**A target density among crystals that contain zirconium**

We have 14 crystals that contain zirconium and want one with a density of 9.52 g/cm³, give or take 0.20 g/cm³. The density is obtained from PBEsol calculations in VASP 6.6.1, for one candidate after another.

As a guide, the following table lists the mean atomic mass of each candidate, which is known beforehand.

```
candidate   structure  mean atomic mass (u)
ZrNbMoC2          R3m                    61
ZrMoP           P-62m                    73
BaZrNi2Sb2        R3m                    98
Zr2AlSb3        P-4m2                    96
Zr2TiTaSi4         Pm                    65
Zr2HfVS8         Amm2                    56
ScZrCo4Si4       Cmmm                    48
LiZrPb2        P4/nmm                   128
Sr2ZrNbO6        P4/m                    46
La2ZrPbO6         R32                    67
Zr2HfN3          Cmcm                    67
ZrAl2PbO6        Imm2                    45
ZrNbO4             Pc                    41
ZrHf2TiN4       I-4m2                    69
```

The choice is guided by what earlier results show for crystals that contain zirconium, namely that a higher mean atomic mass mostly comes with a higher density.

The search begins with La2ZrPbO6, which gives 6.56 g/cm³. Too low. The next candidate, BaZrNi2Sb2, has a higher mean atomic mass (98 u) and gives 7.13 g/cm³. To bring the value up, we pick LiZrPb2, whose mean atomic mass of 128 u is higher. This yields 9.67 g/cm³. That matches 9.52 g/cm³ within the tolerance, so this crystal is the one sought, found after three runs.